# Shear strain between [11-20] and [1-100] required for a given band gap of SiC (P6_3mc)

Question: at which shear strain between [11-20] and [1-100] does the band gap of SiC (P6_3mc) reach 2.456 eV, within 0.040 eV? Calculations with HSE06@PBE in GPAW are used to answer it. The structures used here come from a prior relaxation with PBE. For this search, runs are limited to 0, +2.25, +4.5 and +6.75 %.

A first calculation at 0 % gives 3.191 eV. Because the starting setting lies at the edge of the range and its result is too high, the remaining settings all lie on one side. Of these, +2.25 % is run next and yields 3.009 eV. Continuing in the same direction, the next run is at +4.5 %. It gives 2.746 eV. A straight line through the two latest results gives about +7.0 %. The nearest setting that can be used is +6.75 %. It gives 2.453 eV. This is within the tolerance of the target, and the search stops after four runs.